Finding the biaxial strain in the (0001) plane that gives DyFeCo4 (P-6m2) a set density

We look for the biaxial strain in the (0001) plane that brings the density of DyFeCo4 (P-6m2) to 8.996 g/cm³, to within 0.010 g/cm³, with SevenNet-l3i5 calculations run in SevenNet 0.13.0. Runs can be done only at -0.5, 0, +0.5 and +1 %.

At 0 %, the first result is 9.019 g/cm³.

So far the result is too high, and stretching a crystal usually lowers its density. The search therefore moves to +0.5 % and obtains 8.969 g/cm³. Between the neighbouring settings 0 % and +0.5 % the result passes 8.996 g/cm³, yet both miss the tolerance. The nearer is 0 % at 9.019 g/cm³, and interpolating between them gives roughly +0.23 %.